**A screen of aluminium-doped crystals by maximum gap near the Fermi level**

The goal was to find, among 12 aluminium-doped crystals, a crystal with a maximum gap near the Fermi level of 1.17 eV, give or take 0.10 eV. Candidates were calculated one by one with PBE in Quantum ESPRESSO.

Below are the candidates together with their change in volume per atom, as found in earlier calculations.

\begin{tabular}{lrrr}
\hline
candidate & crystal structure & defect & change in volume (\%) \\
\hline
Zn2HgS3 & P6\_3mc & Al-doped, cell of 36 atoms & -0.632 \\
NaYZnN2 & I4mm & Al-doped, cell of 25 atoms & 0.138 \\
Si3GeO8 & Cmmm & Al-doped, cell of 24 atoms & 1.825 \\
Si3N4 & P6\_3/m & Al-doped, cell of 28 atoms & 1.672 \\
SnPb2O4 & P4\_2/mbc & Al-doped, cell of 28 atoms & -4.009 \\
Zn6SeS5 & P3m1 & Al-doped, cell of 36 atoms & 1.512 \\
ZnSiN2 & R3m & Al-doped, −1.6\% biaxial strain in the (0001) plane, cell of 28 atoms & 0.285 \\
Si5GeN8 & I-4 & Al-doped, cell of 28 atoms & 1.513 \\
MgZnCd2Te4 & I-4 & Al-doped, cell of 32 atoms & -0.228 \\
YScInN3 & Imm2 & Al-doped, cell of 30 atoms & -1.486 \\
Sc2InN3 & P-3m1 & Al-doped, cell of 36 atoms & -1.945 \\
MgSiO3 & Imm2 & Al-doped, cell of 30 atoms & 1.759 \\
\hline
\end{tabular}

This rule held for aluminium-doped crystals in earlier results: those with a larger change in volume per atom mostly had a larger maximum gap near the Fermi level. It shaped the order of the search. Al-doped Sc2InN3 was calculated first. Its maximum gap near the Fermi level came to 0.53 eV. That was too low, so the next candidate had a larger change in volume per atom: Al-doped YScInN3, with −1.486 %. It gave 1.22 eV. This was the crystal in question, since its value lay within the tolerance of the target.